The aim is to find the pressure that gives Ni3Sn4 (C2/m) a maximum zone-centre phonon frequency without LO shift of 255 cm⁻¹, within 4 cm⁻¹. This is worked out with a series of calculations using PBEsol in the unnamed plane-wave code. Results can be obtained for 0, 5, 10, 15 and 20 GPa and nothing in between.

The first run, at 0 GPa, gives 247 cm⁻¹. The opening run sat at one end of the range of settings, and its value was too low. With only one direction left to explore, we move to 10 GPa, which produces 283 cm⁻¹.

The results at 0 GPa and 10 GPa fall on either side of the target, so we try 5 GPa, between the two. It gives 266 cm⁻¹. Neither 0 GPa nor 5 GPa works. These neighbouring settings give results on either side of the target of 255 cm⁻¹, but both fall outside the tolerance. The best we can do is 0 GPa, which gives 247 cm⁻¹, while a straight line between the two results crosses the target at about 2.1 GPa.